In this example we have 11 crystals of space group P6_3mc and want to find one whose minimum direct gap is 6.522 eV, within 0.200 eV. The minimum direct gap is calculated for one candidate at a time, using HSE06@PBE in GPAW. The structures used here were not relaxed with the same method but had been relaxed beforehand with r2SCAN. We already know the mean atomic mass for all candidates, and it is listed below.

```
candidate	mean atomic mass (u)
Cd3TeSe2	104
CdHClO	41
HfGeO4	53
SiGeO4	27
Ba3BPO7	47
HfSiO4	45
Ba3GaPO7	52
YTeCl	84
KSnP	63
CdS	72
Si2PbC3	50
```

We can let earlier results guide the search. Among crystals of space group P6_3mc, those with a higher mean atomic mass have mostly shown a smaller minimum direct gap.

A first calculation for YTeCl gives 3.103 eV. That falls short of the target, so we move to a lower mean atomic mass and calculate Si2PbC3 (50 u). The result is 1.998 eV. With Si2PbC3, the value went the wrong way, so the mean atomic mass cannot be the only thing that counts. The search goes on. To bring the value up toward the target, we pick a crystal with a lower mean atomic mass, namely SiGeO4 with 27 u. It yields 6.333 eV. Since this result falls within the tolerance, we have found the crystal that matches 6.522 eV, after three runs.